The task is to determine at which biaxial strain in the (0001) plane the minimum direct gap of AlGa2In3P6 (P3m1) comes to 0.647 eV within 0.010 eV. Each run is a PBEsol calculation in Quantum ESPRESSO 7.5. We are restricted to the settings -2.4, -1.2, 0, +1.2 and +2.4 %, and no other runs can be performed.

Starting at 0 %, we find 0.723 eV. The value is above the target. Since one run alone does not show the direction, we try -1.2 % next and obtain 0.782 eV. Drawing a straight line through the last two results, we expect the target near +1.5 %. We therefore run at +1.2 %, the closest setting available, and obtain 0.646 eV. This is within the tolerance of the target, so the search ends here.